The question: at which pressure does the volume per atom of GeO2 (rutile) reach 8.70 Å³, within 0.03 Å³? Calculations with LDA in VASP answer it. Runs are available only at 0, 4, 8, 12 and 16 GPa.

The starting point is 0 GPa. There the value is 9.20 Å³. At this point the value is too high. A known fact helps here: pressure lowers the volume per atom. It points the search toward 8 GPa. The value for 8 GPa is 8.93 Å³.

Fitting a straight line to the last two runs gives about 14.8 GPa. So the next run is at 16 GPa. It gives 8.70 Å³. This falls within the tolerance. No further runs are needed.